## Tuning the lattice parameter c of Ba2NaLiH6 (Fm-3m) by changing the share of Ba replaced by Sr

In this example, the question is at which share of Ba replaced by Sr the lattice parameter c of Ba2NaLiH6 (Fm-3m) reaches 7.99 Å, within 0.02 Å. To answer it, we run calculations with SevenNet-l3i5 in SevenNet. Before you choose, check which settings are available. The calculations exist only for 0, 25, 50, 75 and 100 %.

Starting at 25 %, the result is 8.15 Å. This value is above the target, and one point alone does not show the direction to move. A second run at 0 % gives 8.22 Å.

Next, we draw a straight line through the last two points. It meets the target near 82 %, so we run at 75 %, the closest setting, and get 7.99 Å. Since this lies within the tolerance, no further runs are needed.